Our aim is to find the strain along the line at right angles to a shortest lattice vector under uniaxial stress at which W2Mo2Se3S5 (single layer) has a mean nearest-neighbour distance of 2.4618 Å, within 0.0005 Å. To this end we carry out a series of GFN1-xTB calculations in tblite 0.8.0. Here the choice is limited: a run can be performed at 0, +1.2, +2.4 and +3.6 %, and at no other setting.

We begin at 0 %, where the calculation yields 2.4510 Å.

To correct a value that is too low, we use the fact that stretching a crystal usually moves its atoms apart. It points to +2.4 % as the next setting, for which we find 2.4589 Å.

Fitting a straight line to the last two points, we expect the target at about +3.3 %, so the next run is at +3.6 %, the nearest available setting. It yields 2.4618 Å.

Since this is within the tolerance of the target, the search ends at this point.